**Search of crystals of space group P3m1 by minimum direct gap**

The candidates are 10 crystals of space group P3m1. The goal is a minimum direct gap of 3.39 eV, within 0.09 eV. We calculate the minimum direct gap of one candidate after another, with G0W0@PBEsol in VASP. The structures come from an earlier relaxation with PBEsol.

The table below gives the known mean atomic mass of each candidate.

```
candidate  mean atomic mass (u)
AlInAsP                    61.9
B3AsP2                     28.2
GaAl3As4                   56.3
YAl3Ga2N6                  32.8
Zn4TeSeS2                  66.5
Al3AsP2                    36.3
SrGaSiH                    46.6
Ga3AsP2                    57.7
In3AsP2                    80.2
Zn3CdTeS3                  66.5
```

For crystals of space group P3m1, those with a higher mean atomic mass mostly have a smaller minimum direct gap. This guides the choice.

The first candidate is YAl3Ga2N6. Its minimum direct gap comes out as 2.10 eV.

This is too low, so we need a lower mean atomic mass. B3AsP2 has 28.2 u. Its result is 3.42 eV.

So this is the crystal we wanted. It meets 3.39 eV.